**Finding the biaxial strain in the (10-10) plane that gives IrRu (WC type) a target Fermi velocity**

The question here is at which biaxial strain in the (10-10) plane the Fermi velocity of IrRu (WC type) reaches 5.456 ×10⁵ m/s, within 0.010 ×10⁵ m/s, and we answer it with PBE calculations in VASP 6.6.1. Because runs can only be done at -1, -0.5, 0, +0.5 and +1 %, the question has to be settled at one of these settings.

The search begins at 0 %, where the value is 5.345 ×10⁵ m/s. This is too low, and a single run does not tell us which way to go, so a second run is made at +0.5 %. It gives 5.278 ×10⁵ m/s. The linear estimate from the last two runs is about -0.83 %. The closest setting we can use is -1 %, which yields 5.456 ×10⁵ m/s. The run at -1 % gives 5.456 ×10⁵ m/s, which meets the target of 5.456 ×10⁵ m/s. In total, three runs were needed.